Which of 13 crystals of space group C2/m has a mean nearest-neighbour distance of 2.4960 Å, within 0.0700 Å? To find out, the mean nearest-neighbour distance is calculated with PBEsol in VASP for one candidate at a time. Before the search begins, the mean atomic mass is known for all candidates. The values are listed below.

```
candidate    mean atomic mass (u)
Ta2NbC3                        82
CsBa                          135
MnCuB8                         20
W5S8                           90
CrH12IN4Cl2                    16
Li3TiAl2O6                     18
Nb2Mn2O7                       37
Hf3CN2                         96
NiCu7                          63
Ru3PbO8                        53
Rb12IBr10Cl                    83
MnFe2                          56
Na6ZnSn2                       49
```

The search is guided by a trend seen in earlier results for crystals of space group C2/m, namely that those with a higher mean atomic mass mostly also have a larger mean nearest-neighbour distance.

Our first calculation is for MnCuB8, and the result is 1.7678 Å.

Too low. Following the rule of thumb, we move to a higher mean atomic mass and calculate Ru3PbO8 (53 u), which gives 1.9568 Å.

Since the value is too low, we choose Rb12IBr10Cl, which has a higher mean atomic mass of 83 u. The calculation yields 3.4893 Å.

From a straight line through the two latest results, the target should be near a mean atomic mass of 64 u. The nearest candidate left is NiCu7, at 63 u, with a result of 2.5006 Å.

This crystal therefore meets the target of 2.4960 Å within the tolerance, and the search ends after four runs.